### Screening of films with (11-20) faces by electron affinity

The question is which of 13 films with (11-20) faces has an electron affinity of 3.565 eV, within 0.070 eV. Candidates were calculated one after another with PBE using Quantum ESPRESSO.

For each candidate, the band gap is known from previous calculations and is shown in the table below.

| candidate | crystal structure | film | band gap (eV) |
|---|---|---|---|
| AlInCu2Se4(11-20) | P-3m1 | 9.9 Å | 0.565 |
| Pb3Se2S(11-20) | P-3m1 | 4.3 Å | 1.644 |
| NaBiTe2(11-20) | R-3m | 9.0 Å | 1.220 |
| Al2Ga2C3(11-20) | R-3m | 6.7 Å | 1.169 |
| Al4InAs2P3(11-20) | R3m | 6.0 Å | 0.504 |
| GaInP2(11-20) | R3m | 8.1 Å | 1.416 |
| AlInP2(11-20) | R3m | 16.2 Å | 1.254 |
| Mg2PCl(11-20) | P3m1 | 4.0 Å | 1.827 |
| LaCuO2(11-20) | – | 8 Å, La at the surface | 2.060 |
| Ga2In3Sb2As3(11-20) | R3m | 8.8 Å | 0.772 |
| AlAuO2(11-20) | P6_3/mmc | 5.9 Å | 1.130 |
| Zn5Te3Se2(11-20) | R3m | 4.3 Å | 2.334 |
| SrIn2SbP(11-20) | P6_3mc | 8.8 Å | 0.277 |

The selection was guided by earlier results for films with (11-20) faces, in which a larger band gap is mostly accompanied by a smaller electron affinity. A value of 1.589 eV was obtained for the first candidate, LaCuO2(11-20). A crystal with a smaller band gap was needed after this low value, and AlInCu2Se4(11-20), at 0.565 eV, was calculated, giving 4.911 eV. The two most recent results, joined by a straight line, point to a band gap of roughly 1.171 eV. Al2Ga2C3(11-20), with 1.169 eV, is the nearest remaining candidate, and its calculation gave 3.594 eV. Since the result corresponds to the target of 3.565 eV, this crystal was taken as the one sought.